Which of 10 crystals that contain cadmium has a band gap of 1.05 eV, within 0.08 eV? To answer this, the band gap is calculated candidate by candidate at the mBJ level using VASP 6.6.1. The geometries used here were obtained from earlier relaxations with PBE. The mean atomic mass, already known for every candidate, is listed below.

| candidate | mean atomic mass (u) |
|---|---|
| Zn5CdS6 (P3m1) | 52.64 |
| Zn2Cd3S5 (R3m) | 62.83 |
| In2CdO4 (spinel) | 58.01 |
| ZnCdTeSe (P3m1) | 96.09 |
| Cd2HgO3 (Cm) | 78.90 |
| MnCdTe2 (P3m1) | 105.64 |
| CdZnS2 (R3m) | 60.48 |
| MgZn2CdSe4 (Pm) | 72.92 |
| ZnGa2Cd2GeO8 (Cm) | 45.02 |
| LiCdAsO4 (I-4) | 36.90 |

For crystals that contain cadmium, earlier data suggest that the band gap is mostly smaller where the mean atomic mass is higher, which is used to direct the search.

The search starts with ZnCdTeSe, yielding 1.87 eV.

The result is above the target, so MnCdTe2, with a higher mean atomic mass of 105.64 u, is calculated next and gives 1.04 eV.

This crystal therefore meets the criterion of 1.05 eV, and the search concludes after two runs.